This section looks for the biaxial strain in the (010) plane at which the density of TiTaAl4 (Amm2) comes to 5.74 g/cm³ (to within 0.01 g/cm³). The calculations use PBE in the unnamed plane-wave code. The choice of settings is limited to -2, -1, 0, +1 and +2 %, and no further values can be calculated.

At -2 %, the starting point, the result is 5.96 g/cm³. The value so far is too high. Since stretching a crystal usually lowers its density, the next setting to try is 0 %, which gives 5.80 g/cm³. A linear estimate from the last two runs puts the target at roughly +0.7 %. We therefore run at +1 %, the closest available setting, and obtain 5.73 g/cm³. This is within the tolerance of the target, and the search is complete.